At which biaxial strain in the (001) plane does the density of HfGa2Ag (P4/mmm) reach 10.044 g/cm³, within 0.030 g/cm³? Calculations with PBE in VASP 6.6.1 answer this. Runs are possible only at -3, -1.5, 0, +1.5 and +3 %.

A first calculation at -1.5 % yields 10.210 g/cm³. So far the value is too high. It is known that stretching a crystal usually lowers its density. This points to +1.5 % as the next setting. The result is 9.902 g/cm³. Joined by a straight line, the last two runs reach the target at about +0.1 %. So the next run is at 0 %, the nearest setting available. It gives 10.047 g/cm³. This is within the tolerance of the target. The search ends with three runs in total.

The following table gives all runs in sequence.

| strain (%) | density (g/cm³) |
|---|---|
| -1.5 | 10.210 |
| 1.5 | 9.902 |
| 0 | 10.047 |